## YAl2GaN4 (C2/m): strain along [100] under uniaxial stress for a specified uniaxial stress

For YAl2GaN4 (C2/m), the strain along [100] under uniaxial stress giving a uniaxial stress of -2.141 GPa, within 0.400 GPa, is located through PBEsol calculations in VASP. Runs are possible only at -1, -0.5, +0.5 and +1 %.

At +1 %, the result is 4.029 GPa. The value is too high. Since more stretching needs more tensile stress, the next run uses +0.5 %, which gives 2.024 GPa. A linear estimate from the last two runs puts the target at about -0.54 %. The run at -0.5 %, the closest setting, gives -2.039 GPa. With this result inside the tolerance, the search ends. It took three runs.